Task: find the biaxial strain in the (0001) plane at which the in-plane stress of GeSn (R3m) reaches 1.5 GPa, within 0.2 GPa. Each run calculates the in-plane stress with PBEsol in VASP. Only the settings -1.6, -0.8, +0.8 and +1.6 % are available for runs.

The first run, at +0.8 %, gives 0.8 GPa. The value is too low, and more stretching needs more tensile stress. The next setting is therefore +1.6 %, with a result of 1.6 GPa. The tolerance is met, which completes the search after two runs.